## Selecting one of the crystals that contain carbon by its Debye temperature

The question is which of 9 crystals that contain carbon has a Debye temperature of 492 K, within 9 K. The Debye temperature was calculated for one candidate at a time, with PET-MAD-S 1.6 in UPET 0.3.1.

From earlier calculations, the volume per atom is already available for all candidates:

```
candidate          volume per atom (Å³)
HfTiAsC (P3m1)                     14.6
HfSiC2 (Pm)                        12.4
Hf2NbC2N (P3m1)                    11.9
La3TlC (Pm-3m)                     28.2
Ta2C (CdI2 type)                   13.8
NbVC2 (P4/mmm)                     10.3
Si3Ge2C (Cmc2_1)                   16.7
NbVCN (P-6m2)                      11.7
HfSi3Ge2C2 (Cmm2)                  16.0
```

Earlier results for crystals that contain carbon show that those with a larger volume per atom mostly have a lower Debye temperature, and this is used to guide the choice of candidates.

Starting with HfSi3Ge2C2, the result is 349 K. The value is too low. Moving to a smaller volume per atom, the next candidate was NbVCN, with 11.7 Å³, and it gave 530 K. A linear estimate from the last two results points to a volume per atom near 12.6 Å³. The closest remaining candidate is HfSiC2, at 12.4 Å³, which gives 496 K. This crystal is therefore the one that was sought.